### Na4IrRuO6 (C2): finding the pressure that gives a chosen lattice parameter a

This section determines the pressure at which Na4IrRuO6 (C2) attains a lattice parameter a of 5.395 Å, with a tolerance of 0.004 Å. All runs use vdW-DF-cx in SIESTA 5.4.2. The available runs are limited to 0, 2, 4 and 6 GPa.

The search starts at 0 GPa, where the value is 5.451 Å.

The value so far is too high. It is known that pressure usually shortens the lattice parameters. The next setting is therefore 4 GPa, on the side this points to. It gives 5.395 Å. The result falls within the tolerance around the target. The search is complete after two runs.